Selection among films that contain zinc by surface energy

The target is a surface energy of 0.220 J/m², with a tolerance of 0.020 J/m², and the candidates are 9 films that contain zinc. Their surface energy is calculated individually with PBE in Quantum ESPRESSO.

Values of the mean nearest-neighbour distance are available for every candidate from prior calculations. They are given in the table.

| candidate | crystal structure | film | mean nearest-neighbour distance (Å) |
|---|---|---|---|
| Zn3CdO4(11-20) | P3m1 | 6.7 Å | 1.956 |
| Zn2CdHgS4(11-20) | P3m1 | 4.0 Å | 2.346 |
| ZnCdTe2(100) | Pmn2_1 | 9.0 Å | 2.682 |
| MgZn2CdO4(010) | Cm | 5.1 Å | 1.952 |
| ZnHg2Se2S(010) | Cm | 8.5 Å | 2.436 |
| ZnSe(110) | zinc blende | 8.1 Å | 2.428 |
| ZnHgSe2(11-20) | P3m1 | 8.5 Å | 2.492 |
| Zn4CdSe5(11-20) | R3m | 4.1 Å | 2.421 |
| Ba3ZnP2S(110) | P4/mmm | 13.2 Å | 2.725 |

Earlier results for films that contain zinc show that those with a larger mean nearest-neighbour distance mostly have a lower surface energy. This guides the choice of the next candidate.

1. The first calculation, for ZnCdTe2(100), yields a surface energy of 0.162 J/m².
2. Being below the target, the result points to a crystal with a smaller mean nearest-neighbour distance. For ZnHgSe2(11-20), with 2.492 Å, the calculation gives 0.116 J/m².
3. Contrary to expectation, the calculation for ZnHgSe2(11-20) moves the result away from the target. The mean nearest-neighbour distance is therefore not decisive by itself. The search is continued. Since the value is too low, the search moves to a smaller mean nearest-neighbour distance and takes Zn4CdSe5(11-20) (2.421 Å), which yields 0.214 J/m².

This crystal is therefore the one sought, and the search ends.